This search looks for a crystal with a surface energy of 1.26 J/m², within 0.05 J/m², among 10 films that contain scandium. The surface energy is calculated with LDA in CP2K 2026.2, one candidate at a time. The following table lists the mean nearest-neighbour distance of each candidate. These values come from earlier calculations.

```
candidate         crystal structure    film  mean nearest-neighbour distance (Å)
Sc2GeTe2Se2(100)               Imm2   5.6 Å                                2.585
Sc2GeS4(100)                  I-4m2   7.8 Å                                2.437
ScNi2Sb(110)                Heusler   6.5 Å                                2.569
ScTiN2(010)                    Pmmn   6.6 Å                                2.081
Sc2GeTe3Se(100)                Imm2   8.6 Å                                2.659
ScAsO4(110)                I4_1/amd   4.8 Å                                1.763
MgSc(110)                 CsCl type   5.0 Å                                2.974
Sc2AlN3(100)                   C2/m  13.8 Å                                2.058
ScZnAlO4(11-20)                 R3m   4.9 Å                                1.832
ScSe(11-20)               NiAs type   3.7 Å                                2.591
```

Earlier results cover films that contain scandium. They show that a larger mean nearest-neighbour distance mostly comes with a lower surface energy. The workflow uses this to pick candidates.

The first candidate is Sc2GeTe2Se2(100). Its surface energy comes out as 0.28 J/m². Since the value is too low, the next crystal needs a smaller mean nearest-neighbour distance. ScTiN2(010) has a mean nearest-neighbour distance of 2.081 Å. Its calculated value is 1.60 J/m². Since the value is too high, the next crystal needs a larger mean nearest-neighbour distance. Sc2GeS4(100) has a mean nearest-neighbour distance of 2.437 Å. Its calculated value is 0.56 J/m². The search is complete, and it did not find the wanted crystal. Its mean nearest-neighbour distance should fall between 2.081 Å and 2.437 Å, given the results and the rule used to choose candidates. No remaining candidate falls there. The closest result, 1.60 J/m², belongs to ScTiN2(010). This took three runs in all.